For Al5Cu (Pmmn), the pressure was varied to bring the volume per atom to 14.899 Å³, within 0.030 Å³. Each run was an r2SCAN calculation in VASP 6.6.1. For this question, the available settings were 0, 1.5, 3 and 4.5 GPa, and each run used one of these values.

The search began at 3 GPa, with a result of 14.678 Å³.

At this point the value was too low. From physics, pressure lowers the volume per atom. Following this, 1.5 GPa was run next and gave 14.902 Å³.

This was within the tolerance of the target, so the search ended.

By interpolating between the runs, I estimated that exactly 14.899 Å³ would be reached at about 1.52 GPa.